Strain along [0001] under uniaxial stress required for a target mean nearest-neighbour distance in HgCdTe2 (R3m)

The question here is at which strain along [0001] under uniaxial stress the mean nearest-neighbour distance of HgCdTe2 (R3m) reaches 2.820 Å, within 0.001 Å. Calculations with PBEsol in VASP 6.6.1 are used to answer it. The available settings are limited to 0, +1.5, +3 and +4.5 %, and no runs are possible between or beyond them.

The first run, at 0 %, gives 2.815 Å. With the result too low, the choice of the next setting follows from the fact that stretching a crystal usually moves its atoms apart. Running +3 % gives 2.825 Å. Drawing a straight line through the last two results gives about +1.5 % for the target. The closest setting that can be run is +1.5 %. It gives 2.820 Å. This meets the tolerance, and no further runs are needed.

A complete record of the runs, kept in the order in which they were made, is given below.

\begin{tabular}{lr}
\hline
strain (\%) & mean nearest-neighbour distance (Å) \\
\hline
0 & 2.815 \\
3 & 2.825 \\
1.5 & 2.820 \\
\hline
\end{tabular}